Target: a transverse strain of 0.57 % for Al2CoIr (P4/mmm), to within 0.06 %. Variable: strain along [110] under uniaxial stress. Calculations: MACE-MPA-0, MACE 0.3.16. Calculations are available only at -2, -1, +1 and +2 %.

The first run, at -1 %, gives 0.29 %.

The result is too low. The next setting, -2 %, was taken on the side indicated by the fact that a crystal that is stretched in one direction usually shrinks across it. It gave 0.60 %. This meets the target within the tolerance. No further runs were made.